## Dependence of the minimum optical phonon frequency of ZrO2 (Pca2_1) on biaxial strain in the (100) plane

For ZrO2 (Pca2_1), the biaxial strain in the (100) plane that gives a minimum optical phonon frequency of 116.91 cm⁻¹ within 0.60 cm⁻¹ is determined with PBEsol, using VASP 6.6.1. Calculations can be carried out at -1, 0, +1 and +2 % and at no other settings.

At 0 %, a value of 124.62 cm⁻¹ is obtained in the first run. The value exceeds the target. Since the direction is not known from a single run, a second run is made at -1 %, giving 129.66 cm⁻¹. The search is reversed after a step in the wrong direction, and +1 % is calculated next, giving 119.37 cm⁻¹.

The change was in the right direction but too small. A further step to +2 % is made and gives 116.71 cm⁻¹. With this, 116.91 cm⁻¹ is reached within the tolerance, and no further setting is tried. An interpolation between the runs gives about +1.92 % for exactly 116.91 cm⁻¹.